# Finding a target transverse speed of sound among crystals of space group Cmmm

The goal is a crystal with a transverse speed of sound of 2.102 km/s. A deviation of up to 0.100 km/s is accepted. There are 9 crystals of space group Cmmm to choose from. We calculate them one by one with MACE-MPA-0 in MACE. The mean atomic mass of each candidate is already known. The table lists it.

```
candidate	mean atomic mass (u)
LaNi2Pd3	95.93
GdCo3Ni2	75.24
V2ZnAl5	37.77
HfTiNbN3	60.21
W3MoSi8	72.68
SnPb3Se4	132.02
Zr2HfVN4	58.49
Ti2NbN3	38.44
NaLaHf2O6	61.49
```

For crystals of space group Cmmm, a higher mean atomic mass mostly goes with a lower transverse speed of sound. The search uses this trend to pick candidates.

For W3MoSi8, the first candidate, the transverse speed of sound is 4.673 km/s. This lies above the target. We therefore try SnPb3Se4, whose mean atomic mass is higher, at 132.02 u. Its result is 1.694 km/s. Since the result is too low, LaNi2Pd3 comes next. Its mean atomic mass of 95.93 u is lower. The calculation gives 2.286 km/s. The target was 2.102 km/s. By the data and the search rule, the wanted mean atomic mass lies between 95.93 u and 132.02 u. None of the remaining candidates lies in this range. The closest was LaNi2Pd3, at 2.286 km/s. So the search found no crystal.